# Setting the mean nearest-neighbour distance of LiZr4CuSb6 (I-42m) by varying the strain along [110] under uniaxial stress

Our question concerns LiZr4CuSb6 (I-42m): which strain along [110] under uniaxial stress yields a mean nearest-neighbour distance of 2.852 Å within 0.001 Å? We proceed by running PBEsol calculations in VASP 6.6.1. Since calculations could be done at -3, -2, -1 and 0 % only, the question must be answered among these values.

At 0 %, the starting point, the result is 2.861 Å. At present the result is too high. We know that stretching a crystal usually moves its atoms apart, and this points towards -1 %. That setting gives 2.857 Å.

From a straight line through the two latest points, the target should lie at roughly -2.3 %. A run at -2 %, the nearest setting to this, yields 2.852 Å. This is within the tolerance, so the search ends here.